What pressure brings the volume per atom of Pb2NCl (R-3m) to 21.511 Å³? We accept anything within 0.060 Å³ and find it with r2SCAN calculations in VASP. Keep in mind that runs are possible only at 0, 1, 2 and 3 GPa, and at no other setting.

A first run at 0 GPa gives 22.314 Å³.

The value so far is too high. We know that pressure lowers the volume per atom, so the next setting should be on the side this points to. That is 1 GPa, and it gives 21.966 Å³.

Putting a straight line through the last two results puts the target at roughly 2.3 GPa. The closest setting is 2 GPa, and there we get 21.642 Å³.

The last step helped but didn't go far enough. At 3 GPa, further along, we get 21.345 Å³.

The target lies between the results for 2 GPa and 3 GPa, which are neighbouring settings, but neither result is within the tolerance. The closest is 2 GPa, with 21.642 Å³. A straight line between the two results reaches 21.511 Å³ at about 2.4 GPa.

Every run mentioned so far appears in the table below, earliest first.

```json
[
  {"pressure (GPa)": 0, "volume per atom (Å³)": 22.314},
  {"pressure (GPa)": 1, "volume per atom (Å³)": 21.966},
  {"pressure (GPa)": 2, "volume per atom (Å³)": 21.642},
  {"pressure (GPa)": 3, "volume per atom (Å³)": 21.345}
]
```